## Tuning of AlIn3N4 (Pc) toward a target volume per atom by means of the biaxial strain in the (001) plane

For AlIn3N4 (Pc), the biaxial strain in the (001) plane is sought at which a volume per atom of 14.47 Å³ is obtained, with a tolerance of 0.03 Å³. All runs were carried out with r2SCAN in VASP. The settings accessible to the calculations are restricted to -1, 0, +1 and +2 %.

Starting at 0 %, the calculation yields 14.15 Å³.

Because stretching a crystal usually gives it more volume, and the current value is too low, the search was moved to +1 %. There, 14.31 Å³ was obtained.

Assuming a linear dependence between the last two points, the target would be reached at about +2.0 %. At +2 %, the nearest setting available, 14.48 Å³ is obtained.

Since the deviation from 14.47 Å³ is within the tolerance, this setting was accepted and the search was terminated after three runs.